At what thickness of a film with (10-10) faces does the mean nearest-neighbour distance of TiSiC2 (P6_3mc) reach 1.8896 Å, to within 0.0020 Å? We answer this with calculations using PBE in VASP 6.6.1. We are restricted to the settings 5.5, 8.3, 11.1 and 13.8 Å, since runs are possible at these and at no others.

A first calculation at 5.5 Å yields 1.8616 Å. With the first run made at a limit of the range and its value too low, settings on only one side are left for consideration. 8.3 Å is selected next. The result is 1.8740 Å. The last step went the right way but not far enough, so we go further, to 11.1 Å. This gives 1.8889 Å. This is within the tolerance, so the search stops here.

The runs described above are listed in the table below, in the order in which they were carried out.

| thickness (Å) | mean nearest-neighbour distance (Å) |
|---|---|
| 5.5 | 1.8616 |
| 8.3 | 1.8740 |
| 11.1 | 1.8889 |